Take ZnCO3 (R-3c). We change its biaxial strain in the (0001) plane until the mean nearest-neighbour distance is 1.449 Å, within 0.001 Å. The calculations are PBEsol, done in the unnamed plane-wave code. There are runs at -0.8, 0, +0.8 and +1.6 %. Those are the only settings we can use.

At 0 %, the first run gives 1.452 Å.

The value came out too high. What we know is that stretching a crystal usually moves its atoms apart. So -0.8 % is the sensible next step. It gives 1.449 Å.

This meets the target 1.449 Å within the tolerance. No more runs are needed.